The aim is to find, among 9 crystals that contain lutetium, one with a formation energy of -3.2386 eV/atom, within a tolerance of 0.1000 eV/atom. The calculations use PBE in GPAW and are done one candidate at a time. We already have the volume per atom of every candidate from earlier calculations. These values are:

| candidate | volume per atom (Å³) |
|---|---|
| LuYO3 (I4/mcm) | 14.1 |
| LuCo6Ge6 (P6/mmm) | 13.5 |
| Lu2Ru2SiGe (Pmn2_1) | 17.7 |
| LuGaSb (Imma) | 24.6 |
| LuHf (WC type) | 25.2 |
| LuZnTlC2 (P-4m2) | 18.4 |
| Lu2Al3Fe (R-3m) | 18.3 |
| LaLuAl2O6 (I-42m) | 10.7 |
| LaLuIr6B4 (P6/mmm) | 13.8 |

The choice is guided by what earlier results show for crystals that contain lutetium: where the volume per atom is larger, the formation energy is mostly higher as well. The search begins with Lu2Al3Fe, and the result is -0.4137 eV/atom. The result lies above the target, so the search moves to a smaller volume per atom. LaLuAl2O6, at 10.7 Å³, gives -3.1857 eV/atom. The search therefore ends with this crystal.